Finding the pressure that gives CaZn2As2 (P-3m1) a chosen volume per atom

The aim here is a volume per atom of 18.787 Å³ for CaZn2As2 (P-3m1), to within 0.080 Å³, by adjusting the pressure. Each trial is a calculation with PBEsol in VASP. Only the following settings can be computed: 0, 2, 4 and 6 GPa.

At 4 GPa, the starting point, the result is 19.280 Å³.

With the current result too high, physics offers a clear hint: pressure lowers the volume per atom. Following that hint, the search moves to 6 GPa, which gives 18.832 Å³.

This is close enough to the target of 18.787 Å³, so the search stops after two runs.